# Finding the strain along [001] under uniaxial stress that gives RuOsAs4 (P2/m) a chosen band gap

The question here is at which strain along [001] under uniaxial stress the band gap of RuOsAs4 (P2/m) reaches 0.836 eV, within 0.002 eV. I answered it with GLLB-SC calculations in GPAW 26.7.0. A relaxation with PBE was done first. The calculations here use the resulting structures. The calculations can only be done at -1.5, -0.75, 0, +0.75 and +1.5 %.

A first run is made at -1.5 %. It gives 0.842 eV.

A value above the target at the end of the range leaves only one direction open. The run with 0 % comes next and gives 0.790 eV.

The runs at -1.5 % and 0 % enclose the target. The setting -0.75 % lies between them. There the result is 0.836 eV.

This result is within the tolerance of the target. The search ends here.